## Finding the share of Ga replaced by Al that sets the band gap of Ga2BP3 (Pm)

Which share of Ga replaced by Al brings the band gap of Ga2BP3 (Pm) to 0.907 eV? We accept results within 0.007 eV. Each run is done with VASP at the PBE level. Runs are only possible at 0, 25, 50, 75 and 100 %.

At 50 %, the first calculation gives 0.886 eV. The result lies below the target. A second run at 0 % should show the direction. It gives 0.742 eV. Wrong direction. A run at 100 %, on the other side, gives 0.920 eV. The results at 50 % and 100 % bracket the target. We try 75 %, which lies in between. The result is 0.887 eV. 75 % and 100 % are neighbours among the available settings. Their results bracket the target of 0.907 eV. Neither result is close enough. The better of the two is 100 %, which gives 0.920 eV. On a straight line between them, the target would sit at about 90 %.